Selecting from crystals of space group Pc by formation energy

Target: formation energy of -0.97 eV/atom ± 0.10 eV/atom among 9 crystals of space group Pc. Candidates are calculated one by one with MACE-MPA-0 in MACE. Earlier calculations give the mean nearest-neighbour distance of each candidate:

| candidate | mean nearest-neighbour distance (Å) |
|---|---|
| MnFeCoNi2 | 2.475 |
| HfNbO4 | 2.084 |
| TiNbO4 | 2.006 |
| ZrHfO4 | 2.094 |
| AlGa2InAs2N2 | 2.111 |
| Si3Ge3Sn2 | 2.466 |
| TaNbN2 | 2.218 |
| Na2MgSiO4 | 1.860 |
| ZrNbO4 | 2.106 |

The choice of candidates follows a trend seen earlier for crystals of space group Pc. Those with a larger mean nearest-neighbour distance mostly have a higher formation energy.

TiNbO4 is calculated first and gives -2.82 eV/atom. The result is too low. Moving to a larger mean nearest-neighbour distance, TaNbN2 at 2.218 Å gives -0.99 eV/atom. The result is close enough to -0.97 eV/atom, and the search ends with this crystal.